### Adjustment of pressure to set the minimum direct gap of BaTe (rock salt)

Problem: find the pressure at which the minimum direct gap of BaTe (rock salt) reaches 1.58 eV within 0.01 eV. The minimum direct gap is calculated with PBEsol in Quantum ESPRESSO 7.5. The set of permitted settings is restricted to 0, 1, 2 and 3 GPa.

A first calculation at 0 GPa returns 1.79 eV. With 1 GPa, the next run gives 1.71 eV. This setting was chosen because the first run, made at the outermost available setting, gave a value above the target, which leaves settings on one side only. From the last two runs a linear estimate gives about 2.6 GPa, so the next run is at 3 GPa, the nearest setting to it. It returns 1.58 eV. The deviation from 1.58 eV is within the tolerance. The search is complete after three runs.